We determine, with HSE06@PBE in GPAW 26.7.0, the biaxial strain in the (0001) plane at which Ga3InCd2O8 (R-3m) attains a band gap of 2.729 eV to within 0.008 eV. Geometries come from an earlier relaxation with PBEsol. Calculations are available only at -1.2, 0, +1.2 and +2.4 %.

The run at 0 % returns 2.874 eV. A second point is needed, as the value is too high and its trend unknown. At −1.2 %, it is 2.892 eV.

The last step moved the wrong way. The next run, at +1.2 %, gives 2.826 eV. The step went the right way but not far enough, so +2.4 % follows. It gives 2.733 eV. This meets the target of 2.729 eV within tolerance, ending the search after four runs.